Which biaxial strain in the (0001) plane gives Ge (P6_3/mmc) the mean nearest-neighbour distance we want?

Using GFN1-xTB in tblite 0.8.0, we search for the biaxial strain in the (0001) plane at which the mean nearest-neighbour distance of Ge (P6_3/mmc) equals 2.4654 Å within 0.0030 Å. You can only run the calculation at the following settings: -3, -2, -1 and 0 %.

At −2 %, the first calculation gives 2.4739 Å.

The current value is too high. We know that stretching a crystal usually moves its atoms apart. That points to −3 % as the next setting, and it gives 2.4592 Å.

The search ends without a match. The target of 2.4654 Å lies between the results for −3 % and −2 %, which are neighbours among the available settings, and both miss the tolerance. Of the two, −3 % comes closest with 2.4592 Å. Drawing a straight line between them puts the target at about −2.6 %.